Finding the biaxial strain in the (001) plane that gives Ge (diamond) a chosen mean nearest-neighbour distance

At what biaxial strain in the (001) plane does the mean nearest-neighbour distance of Ge (diamond) reach 2.4673 Å, within 0.0020 Å? Calculations with PBEsol in Quantum ESPRESSO answer this. Only -2, -1, 0, +1 and +2 % are open to calculation.

Start at 0 %. This gives 2.4577 Å. So far the result is too low. We know that stretching a crystal usually moves its atoms apart. That points to +1 %, which gives 2.4678 Å. This is within the tolerance. The search ends. By interpolation, the exact target of 2.4673 Å lies at about +0.95 %.